Which of 9 crystals of space group R3m that contain carbon has a minimum direct gap of 0.93 eV, within a tolerance of 0.03 eV? To answer this, the minimum direct gap is computed for each candidate in turn with LDA in SIESTA. Previous calculations have established the mean nearest-neighbour distance of each candidate, and these values are summarized in the table.

| candidate | mean nearest-neighbour distance (Å) |
|---|---|
| NbBiC2 | 2.117 |
| B2CS | 1.685 |
| Sc2SeC | 2.218 |
| TiSiC2 | 1.923 |
| HfSiC2 | 1.955 |
| VBiC2 | 2.005 |
| ZrSiC2 | 1.965 |
| MgSiSeC | 2.011 |
| TaSbC2 | 2.082 |

For crystals of space group R3m that contain carbon, the minimum direct gap has been found in most cases to decrease as the mean nearest-neighbour distance increases, which informs the selection of the next candidate.

For HfSiC2, the first candidate, the minimum direct gap is found to be 1.17 eV. Since the value exceeds the target, the search turns to a crystal with a larger mean nearest-neighbour distance, namely MgSiSeC (2.011 Å). The result is 0.26 eV. The last two results, taken along a straight line, suggest a mean nearest-neighbour distance near 1.970 Å. Among those not yet calculated, ZrSiC2 comes closest at 1.965 Å. Its result is 0.94 eV. Accordingly, this is the crystal sought, and no further candidates need to be examined.